**Screening films that contain iron for a target net spin moment per atom**

Which of 13 films that contain iron has a net spin moment per atom of 1.197 μB, within 0.050 μB? The net spin moment per atom is calculated with PBEsol in GPAW, one candidate at a time.

From earlier calculations, each candidate has a known density of states near the Fermi level:

| candidate | crystal structure | film | DOS within 0.2 eV of the Fermi level (states/eV per atom) |
|---|---|---|---|
| AlFeCoNi(110) | P4mm | 8.1 Å | 0.585 |
| TaFeO4(001) | P2_1/c | 7.6 Å | 0.237 |
| MnAl2Fe(110) | P4/mmm | 4.0 Å | 0.739 |
| MnFeCo2B4(010) | – | 8 Å, Mn at the surface | 0.679 |
| Ga2Fe5Ge3(10-10) | – | 7 Å, Ga at the surface | 0.758 |
| MnAl2FeGe2(100) | – | 8 Å, Fe at the surface | 0.609 |
| FeGe(10-10) | P6/mmm | 14.1 Å | 0.688 |
| Fe2Ni(10-11) | CdI2 type | 5.9 Å | 1.116 |
| FePd(10-10) | NiAs type | 9.2 Å | 0.811 |
| FeCo2Pt(110) | Pmmm | 4.2 Å | 1.016 |
| FeNi3(100) | Pmmn | 8.0 Å | 1.052 |
| FeCo2WP2(100) | Pmn2_1 | 5.4 Å | 0.945 |
| CsFe2As2(101) | I4/mmm | 3.6 Å | 0.696 |

For films that contain iron, a higher density of states near the Fermi level has mostly gone with a larger net spin moment per atom in earlier results. The choice is guided by that. The first candidate is CsFe2As2(101), and its net spin moment per atom comes out as 0.867 μB. That is too low, so a crystal with a higher density of states near the Fermi level is next: FePd(10-10), whose density of states near the Fermi level is 0.811 states/eV per atom. It gives 1.642 μB. Linear estimate: a density of states near the Fermi level near 0.745 states/eV per atom. The closest remaining candidate is MnAl2Fe(110) at 0.739 states/eV per atom, which yields 1.196 μB. This crystal is the one sought, matching 1.197 μB. The search ends after three runs.